Our task is to find the biaxial strain in the (001) plane that brings the volume per atom of AgI (rock salt) to 27.06 Å³, within 0.04 Å³. Each trial is a calculation with PBEsol, run in Quantum ESPRESSO 7.5. Not every setting can be computed. The runs are limited to -0.8, 0, +0.8 and +1.6 %.

We start at 0 %. The result is 26.83 Å³.

Here the result is too low. Since stretching a crystal usually gives it more volume, we can tell where to look rather than guess. The next run uses +0.8 %, and it yields 27.07 Å³. The run at +0.8 % gives 27.07 Å³, which is close enough to 27.06 Å³. The search ends after two runs.